# Thickness of a film with (100) faces as a control on the electron affinity of HfO2 (P4_2/nmc)

This search targets an electron affinity of 1.359 eV, within 0.010 eV, for HfO2 (P4_2/nmc). The variable is the thickness of a film with (100) faces, and HSE06@PBE calculations in GPAW 26.7.0 supply each value. All calculations start from structures that PBEsol had already relaxed. Runs are available at 3.6, 5.4, 7.1 and 8.9 Å and at no other settings.

A first run at 5.4 Å returns 1.592 eV. We need a second point to find the direction, as the result is too high. At 7.1 Å, the calculation yields 1.456 eV. The direction is right, but the step falls short. At 8.9 Å, further along, we obtain 1.361 eV. With this result inside the tolerance, the search concludes.